### Finding the biaxial strain in the (001) plane that gives KNbSO2 (P4mm) a wanted maximum zone-centre phonon frequency without LO shift

For KNbSO2 (P4mm), we look for the biaxial strain in the (001) plane that brings the maximum zone-centre phonon frequency without LO shift to 460 cm⁻¹, within 1 cm⁻¹. Each setting is calculated with PBE, using VASP 6.6.1. Only the following settings can be run: 0, +1.5, +3 and +4.5 %.

The first run, at 0 %, gives 483 cm⁻¹. First run: extreme setting, value too high. Only the settings on one side remain, so +1.5 % comes next. Result: 468 cm⁻¹.

From the last two results, a straight line meets the target at roughly +2.3 %. The run at +3 %, the closest available, gives 462 cm⁻¹. Not far enough yet. The next setting, +4.5 %, lies further in the same direction and gives 456 cm⁻¹. Result: no setting found. Between +3 % and +4.5 % there is no further setting to try, and the target 460 cm⁻¹ lies between their results without either being within the tolerance. Closest: +3 %, 462 cm⁻¹. Estimated crossing by a straight line: about +3.5 %.